Target: a formation energy of -3.56 eV/atom for YSc3O6 (R3), within 0.01 eV/atom. Variable: share of Sc replaced by Lu. Method: PBEsol in GPAW. Only the settings 0, 33.3, 66.7 and 100 % are accessible to the calculations.

The first run, at 33.3 %, gives -3.53 eV/atom. Too high. A second run at 66.7 % is needed to see which way the value moves. It gives -3.52 eV/atom. The value moved away from the target, so the setting is changed the other way, to 0 %. Result: -3.56 eV/atom. With this result inside the tolerance of the target, the search is complete.